Calculations with PET-OMAD-S in UPET are used to identify, among 9 crystals of three elements, a crystal with a mean nearest-neighbour distance of 2.9076 Å, within 0.0200 Å. Candidates are taken one at a time. The following table gives the known mean atomic mass of every candidate.

```
candidate     structure  mean atomic mass (u)
YPtBi      half-Heusler                 164.3
CsAlO2            Fd-3m                  48.0
NaNbSe2        P6_3/mmc                  68.5
TiAl2Cu             R3m                  41.3
Li2CuSn           F-43m                  49.0
Cd5HgSe6          P-3m1                 103.0
Si2GeSn              Pm                  61.9
Cu3Sn2Bi3          P4mm                 131.9
In3NiPd            P3m1                 101.9
```

Earlier results for crystals of three elements show that a higher mean atomic mass mostly goes with a larger mean nearest-neighbour distance. This tendency guided the choice of candidates.

Starting with Li2CuSn, the calculated value is 2.6882 Å. The result lies below the target, so In3NiPd, whose mean atomic mass is higher at 101.9 u, is calculated next. It yields 2.6761 Å. Contrary to the rule of thumb, In3NiPd gives a value further from the target. The mean atomic mass is therefore not the sole factor, and the search goes on. To raise the result, a candidate with a higher mean atomic mass is selected: Cu3Sn2Bi3 (131.9 u), giving 2.9124 Å. This crystal is therefore the one sought.